Goal: among 10 crystals of space group P-4m2, find one with a lattice parameter a of 3.577 Å, within 0.030 Å. Lattice parameter a is calculated one candidate at a time with CHGNet 0.3.0+D3(BJ) in the chgnet package. Known mean atomic mass for each candidate:

| candidate | mean atomic mass (u) |
|---|---|
| Cd2TeSe | 108 |
| AlInP2 | 51 |
| ZrHfSe4 | 98 |
| Cd2SeS | 84 |
| ZrHfO4 | 56 |
| MgHgI4 | 122 |
| ZnCoTe2 | 95 |
| CdHgS2 | 94 |
| Zn2SeS | 60 |
| NbAlO4 | 31 |

The choice follows a trend seen before in crystals of space group P-4m2. A higher mean atomic mass there mostly means a larger lattice parameter a. Run 1, ZnCoTe2: 4.074 Å. Result too high. Next candidate ZrHfO4, mean atomic mass 56 u, lower than before. Result 3.596 Å. Match found after two runs: this is the crystal that was sought.